### Identification of a crystal with a specified Debye temperature among crystals of two elements

From a set of 12 crystals of two elements, a crystal with a Debye temperature of 342.04 K, allowing a deviation of 10.00 K, is to be found. Each candidate is calculated individually in Quantum ESPRESSO at the PBE+D3(BJ) level.

The mean nearest-neighbour distance of each candidate, known from earlier calculations, is listed below.

| candidate | structure | mean nearest-neighbour distance (Å) |
|---|---|---|
| P2Se3 | R-3m | 2.55 |
| ZnO | P4_2/mnm | 1.95 |
| ZnO | zinc blende | 1.99 |
| SiC | Cmmm | 1.62 |
| CdO | rock salt | 2.37 |
| LaS | rock salt | 2.91 |
| BaCl2 | fluorite | 3.15 |
| InN | rock salt | 2.33 |
| ZnO | wurtzite | 1.98 |
| InP | zinc blende | 2.55 |
| BaCl2 | P-62m | 3.13 |
| BaCl2 | Pnma | 3.10 |

Candidates are selected using a trend found in earlier results for crystals of two elements: those with a larger mean nearest-neighbour distance mostly have a lower Debye temperature.

For BaCl2 (fluorite), the first candidate, the calculated Debye temperature is 194.90 K.

This result is below the target, so a crystal with a smaller mean nearest-neighbour distance is taken next: P2Se3, whose mean nearest-neighbour distance is 2.55 Å. It gives 315.12 K.

From the last two results, a linear estimate points to a mean nearest-neighbour distance of roughly 2.42 Å. Among those left, CdO is closest with 2.37 Å. It returns 343.13 K.

The search ends here, since this crystal reaches the target of 342.04 K within the tolerance after three runs.